**Which of the crystals that contain copper has the wanted mean nearest-neighbour distance**

Which of 13 crystals that contain copper has a mean nearest-neighbour distance of 2.8735 Å, within 0.0200 Å? The mean nearest-neighbour distance is calculated for one candidate at a time with rev-vdW-DF2 in CP2K 2026.2. The table below gives the known mean atomic mass of every candidate.

\begin{tabular}{lrr}
\hline
candidate & structure & mean atomic mass (u) \\
\hline
KCuTe & P6\_3/mmc & 76.75 \\
InCuF4 & C2/m & 42.39 \\
TiCu2AgMo & I4mm & 75.76 \\
CuAg2Sn & Heusler & 99.50 \\
Ba2CuTeO2 & P4/mmm & 82.97 \\
K2CuPCl6 & Fm-3m & 38.54 \\
ZnCu2SnSe2S2 & P1 & 66.66 \\
VGaCu4Se8 & C2 & 71.90 \\
Sc2Hf2CuAg3 & I4mm & 104.26 \\
ScCuS2 & P3m1 & 43.16 \\
CuPdSnBi & P3m1 & 124.41 \\
SrCuTeF & P4/nmm & 74.44 \\
AlCuAg & half-Heusler & 66.13 \\
\hline
\end{tabular}

Earlier results for crystals that contain copper show that those with a higher mean atomic mass mostly have a larger mean nearest-neighbour distance. This guides the choice among the candidates. For K2CuPCl6, calculated first, the result is 2.6526 Å. Too low. The next candidate should have a higher mean atomic mass, so we take AlCuAg (66.13 u). Its result is 2.5655 Å. The result for AlCuAg moved away from the target, against the rule of thumb. So the mean atomic mass is not all that counts, and the search continues. To raise the result, we choose CuAg2Sn, whose mean atomic mass of 99.50 u is higher. The calculation gives 2.8718 Å. This crystal is therefore the one sought, and the search ends after three runs.